Among 14 crystals of space group R3m, we look for a maximum zone-centre phonon frequency without LO shift of 516 cm⁻¹ within 20 cm⁻¹. Candidates are run one after another with PBEsol in the unnamed code. Below, each candidate is listed with its bulk modulus from earlier calculations.

| candidate | bulk modulus (GPa) |
|---|---|
| CuSiAsS | 87 |
| V2GeC | 203 |
| Mg2BeCd2Te5 | 41 |
| MnInAsSe | 54 |
| Ga5AsP4 | 82 |
| BaZn2Ni | 54 |
| Ga7Sb6As | 54 |
| AlGa2In2As5 | 63 |
| ZnAlSeN | 110 |
| BaNiIr2 | 109 |
| CdTe | 41 |
| GaInSbN | 71 |
| Al2SbP | 66 |
| YSc2In2N5 | 189 |

For crystals of space group R3m, earlier results mostly pair a higher bulk modulus with a higher maximum zone-centre phonon frequency without LO shift. Candidates are picked with this in mind.

1. First up is BaZn2Ni: 222 cm⁻¹.
2. Below target, so we choose a higher bulk modulus. ZnAlSeN (110 GPa) gives 522 cm⁻¹.

That matches the target of 516 cm⁻¹, and the search among crystals stops here.